Out of 14 crystals of space group P3m1 that contain selenium, I want one whose minimum direct gap comes to 0.674 eV within 0.030 eV. The calculations use PBE in CP2K, and I do them for one candidate at a time. The crystal structures were relaxed beforehand with rev-vdW-DF2.

The table below gives the known mean atomic mass of each candidate.

```
candidate,mean atomic mass (u)
W3MoTe4Se4,123
W2Mo2Te7Se,128
Zr4Se5S3,71
W4Te5Se3,134
Mo2Te3Se,109
W4Te7Se,142
Ge2BiSbSe5,97
WMo3Te3Se5,104
W2SeS3,90
WMoSe3S,91
HfSnSeS3,79
Mo2SeS3,61
WMoTeSe3,107
WMoSeS3,76
```

Earlier results for crystals of space group P3m1 that contain selenium show that those with a higher mean atomic mass mostly have a smaller minimum direct gap. This relation guides the choice among the candidates.

For WMoTeSe3, the first candidate, I get 0.629 eV. Below the target, so next comes WMo3Te3Se5, whose mean atomic mass is lower at 104 u. It gives 0.647 eV. That matches the target of 0.674 eV, and the search ends after two runs.